Calculations with PBEsol in Quantum ESPRESSO 7.5 are run on one candidate at a time to find which of 16 crystals that contain gold has a bulk modulus of 60.9 GPa, within 6.0 GPa. The formation energy of each candidate, from earlier calculations, is listed below.

```
candidate     structure  formation energy (eV/atom)
ZnAu3        Cu3Au type                     -0.1313
Ca2AuP          Heusler                     -0.9211
ScAu2            I4/mmm                     -0.8494
Cu6AuPt           Fm-3m                     -0.1022
HfInAu     half-Heusler                     -0.4408
Y2AgAu          Heusler                     -0.6115
Sc4CuAu3          Im-3m                     -0.6846
Ba2AuClO2          R-3m                     -2.0952
InAu3        Cu3Au type                     -0.1173
HfZnAu2         Heusler                     -0.4698
Ta3Au             Pm-3n                     -0.0699
CsAu3Se2          P-3m1                     -0.3895
AuSn3        Cu3Au type                      0.0030
NaAuSe         P6_3/mmc                     -0.5188
TiInAu     half-Heusler                     -0.3146
Nb7Au             Im-3m                     -0.0667
```

For crystals that contain gold, earlier data link a higher formation energy to a higher bulk modulus in most cases, and this steers the selection. A first calculation, for Cu6AuPt, gives 190.6 GPa. Above target. Next is Ca2AuP, whose formation energy is lower, at -0.9211 eV/atom. It returns 60.9 GPa. The search ends with this crystal, which meets the target after two runs.